At which biaxial strain in the (0001) plane does the maximum zone-centre phonon frequency without LO shift of SiC (wurtzite) come to 825.11 cm⁻¹, within 1.00 cm⁻¹? Calculations with PBEsol, run in VASP, are used to settle this. No runs can be made between the listed settings, which are -0.8, 0, +0.8 and +1.6 %.

The initial run is made at +1.6 % and returns 812.59 cm⁻¹. With the starting setting at the edge of what is available and its result below the target, the search can only proceed in one direction. It moves to +0.8 %, where the calculation returns 818.98 cm⁻¹. The linear estimate from the last two runs is about +0.03 %. Taking the nearest available setting, 0 %, the calculation gives 825.77 cm⁻¹. Since the result falls inside the tolerance, the search is complete after three runs.